In this exercise, the biaxial strain in the (100) plane is varied until the volume per atom of TiSi (Pnma) lies within 0.020 Å³ of 14.626 Å³. The volume per atom is calculated with PBEsol in the unnamed code. Keep in mind that calculations are possible at -0.8, 0, +0.8 and +1.6 % only.

We start at 0 % and obtain 14.501 Å³. So far the result is too low, and it is known that stretching a crystal usually gives it more volume. The search therefore continues with +1.6 % and obtains 14.771 Å³. Drawing a straight line through the last two results gives an estimate of about +0.74 %. We run at +0.8 %, the nearest available setting, and get 14.635 Å³. The target of 14.626 Å³ is now met within the tolerance, and the search is complete.